Search among crystals that contain tin for a prescribed band gap

Among 10 crystals that contain tin, one with a band gap of 3.8 eV, within 0.1 eV, is sought. The band gap is calculated for one candidate at a time at the PBE level with CP2K 2026.2. Structural relaxation was performed separately, using PBEsol, before the properties were computed.

Known values of the mean atomic mass are given for all candidates in the following table.

| candidate | structure | mean atomic mass (u) |
|---|---|---|
| Ta2GeSnO8 | P-4m2 | 56.8 |
| Si3Sn | Fmm2 | 50.7 |
| ScTaSn2O6 | Fm-3m | 55.9 |
| Si4GeSnO12 | C2 | 27.5 |
| KLaSnBiO6 | F-43m | 60.2 |
| Mg2CdSnO4 | P4/mmm | 43.0 |
| Ag2SiSnCO7 | P2_1/m | 40.5 |
| RbSn2PCl6 | P4/mmm | 56.7 |
| Mg2GeSnO6 | Cm | 33.6 |
| GeSnO4 | I4_1md | 42.6 |

Earlier results for crystals that contain tin show that a higher mean atomic mass mostly goes with a smaller band gap, and this trend is used to guide the choice of candidates. Mg2GeSnO6 is calculated first and gives 0.3 eV. The value falls short of the target, so a candidate with a lower mean atomic mass is chosen. For Si4GeSnO12 (27.5 u), 3.8 eV is obtained. The target of 3.8 eV is thus met by this crystal, and no further candidates were examined.